Calculations with r2SCAN, carried out in GPAW, were used to determine the pressure at which the density of RbI (rock salt) equals 3.64 g/cm³ within 0.02 g/cm³. Results exist for the settings 0, 0.5, 1 and 1.5 GPa only. Intermediate settings were not computed.

The search begins at 0 GPa, where the result is 3.49 g/cm³. As pressure raises the density, and the value obtained so far was too low, the search continued with 0.5 GPa. The result was 3.63 g/cm³. This value lies within the tolerance of the target, and the search stops after two runs.